Which of 9 crystals that contain copper attains an elastic constant C12 of 77 GPa, within a tolerance of 3 GPa? Candidates are calculated in turn, at the PBE+D3(BJ) level in VASP.

From earlier work, the formation energy is available for each of the candidates, and is collected in the following table.

```
candidate  structure  formation energy (eV/atom)
CuSnO2          P4mm                     -0.8190
CuCl2         P4/mmm                     -0.3076
CuI2          P4/mmm                     -0.0796
CuO         P4_2/mmc                     -0.5619
Cu2ICl          P4mm                     -0.3108
GaCuO2          P4mm                     -0.7448
CuBr2         P4/mmm                     -0.1931
CuSnO2          I4mm                     -0.8792
CuAsPCl         P3m1                     -0.1643
```

The choice is guided by earlier results for crystals that contain copper, in which the elastic constant C12 is mostly lower where the formation energy is higher.

We begin with CuSnO2 (I4mm), which gives 108 GPa. Being too high, the result points towards a higher formation energy. The choice falls on CuO (-0.5619 eV/atom), which gives 79 GPa. The result agrees with the target of 77 GPa to within the tolerance, so this crystal is the one required.